**Worked example: finding the pressure at which ZrWSi2 (Pmmm) reaches a chosen mean nearest-neighbour distance**

We want the pressure that brings the mean nearest-neighbour distance of ZrWSi2 (Pmmm) to 2.6191 Å, with a tolerance of 0.0020 Å. To find it, we run calculations with PET-OMat-S in UPET 0.3.1 at several settings. For this exercise, a calculation can be done at 0, 3, 6 and 9 GPa, but not in between or beyond these values.

As a starting point we take 0 GPa, which gives 2.6419 Å. With the result too high, we use a piece of physics: pressure usually brings the atoms closer together. That puts the next setting at 3 GPa, and the calculation gives 2.6305 Å. The last two runs define a straight line that meets the target at around 6.0 GPa. At 6 GPa, the closest setting, we get 2.6193 Å. The result falls within the tolerance, so the search is finished after three runs.